# The strain along [001] under uniaxial stress needed for a chosen density in TaMo3S8 (Pmm2)

The question is at which strain along [001] under uniaxial stress the density of TaMo3S8 (Pmm2) reaches 5.542 g/cm³, within 0.004 g/cm³. We answer it with r2SCAN+D3(BJ) calculations in VASP. The settings we can actually compute are -2.4, -1.6, -0.8 and 0 %, and no others.

Starting from 0 %, we obtain 5.516 g/cm³. The current value is too low, and stretching a crystal usually lowers its density. So the next run uses -0.8 %. The result is 5.543 g/cm³. That is inside the tolerance. No further runs are needed. If we interpolate, the exact value 5.542 g/cm³ falls at roughly -0.770 %.